# Using share of Si replaced by Hf to steer Si3SnO8 (Immm) toward a chosen mean nearest-neighbour distance

This search concerns Si3SnO8 (Immm): which share of Si replaced by Hf gives a mean nearest-neighbour distance of 1.813 Å, within 0.002 Å? Each run is a SevenNet-l3i5 calculation in SevenNet 0.13.0. Only the settings 0, 33.3, 66.7 and 100 % are available, so the search is limited to these values.

At 66.7 %, the first result is 1.925 Å.

Since the value is too high and one run cannot tell the direction, we also run at 33.3 %. The result is 1.818 Å.

The step helped but was too small. A run further along, at 0 %, gives 1.812 Å.

The result matches the target within the tolerance, so we stop here.